The task is to find, among 13 crystals that contain germanium, a crystal whose maximum atomic spin moment is 6.6 μB within 0.2 μB. Each candidate is calculated in turn with PBE+U, using VASP. We begin with the volume per atom of each candidate, known from previous calculations and set out below.

| candidate | volume per atom (Å³) |
|---|---|
| Gd3Al2Pt4Ge2 (Cmcm) | 20.4 |
| MnAg2Ge2O6 (Fdd2) | 15.8 |
| SrCrGe3O9 (Cc) | 14.3 |
| EuNi2Ge3 (I4/mmm) | 17.7 |
| Li2Gd2SiGe (Pmmn) | 20.5 |
| VCo4GeO8 (P1) | 10.7 |
| Gd7Cu8Ge10 (Cmmm) | 18.7 |
| Eu2Ni3Ge2 (Pmma) | 19.4 |
| K2MnGe2O6 (C222_1) | 16.9 |
| CaMnGe2O7 (Ama2) | 13.9 |
| CoGe2Pb2O7 (P-42_1m) | 15.9 |
| GeNi2O4 (spinel) | 10.3 |
| Na5FeGe2O8 (C2) | 15.0 |

Among crystals that contain germanium, a larger volume per atom has mostly gone with a larger maximum atomic spin moment in earlier results, and this guides which candidate to try. Starting with K2MnGe2O6, the calculation gives 4.6 μB. Too low, so a larger volume per atom is wanted. We take Gd3Al2Pt4Ge2 (20.4 Å³), which yields 7.0 μB. Drawing a straight line through the two most recent results, we expect the target near a volume per atom of 19.8 Å³. The closest remaining candidate is Eu2Ni3Ge2, at 19.4 Å³, which yields 6.8 μB. This is the crystal that meets the target of 6.6 μB, and we stop after three runs.